Exercise: which of 13 sheets that contain sulfur has an in-plane Young's modulus of 59.4 N/m, within 4.0 N/m? The in-plane Young's modulus is calculated one candidate at a time with MACE-MPA-0 in MACE 0.3.16.

The mean nearest-neighbour distance of each candidate is known from earlier calculations and is listed below.

| candidate | mean nearest-neighbour distance (Å) |
|---|---|
| TaS2 | 2.481 |
| GePbSe2S2 | 2.596 |
| PdS2 | 2.195 |
| Tl2S | 2.972 |
| ReSeS | 2.443 |
| GeSnSe2S2 | 2.544 |
| Re2SeS3 | 2.407 |
| NbSeS | 2.531 |
| HfSnS4 | 2.571 |
| Mo2SeS3 | 2.441 |
| HfS2 | 2.551 |
| HfNbTe2SeS | 2.650 |
| Al2TeS | 2.508 |

Among sheets that contain sulfur, a larger mean nearest-neighbour distance mostly goes with a lower in-plane Young's modulus, according to earlier results. The search uses this rule.

1. A first calculation, for TaS2, yields an in-plane Young's modulus of 87.0 N/m.
2. This result is too high. A crystal with a larger mean nearest-neighbour distance is tried next. That is GePbSe2S2, with a mean nearest-neighbour distance of 2.596 Å. It gives 36.0 N/m.
3. The line through the two most recent results reaches the target near a mean nearest-neighbour distance of 2.543 Å. We take GeSnSe2S2 (2.544 Å) and obtain 57.9 N/m.

The condition is satisfied, and the search is complete after three runs.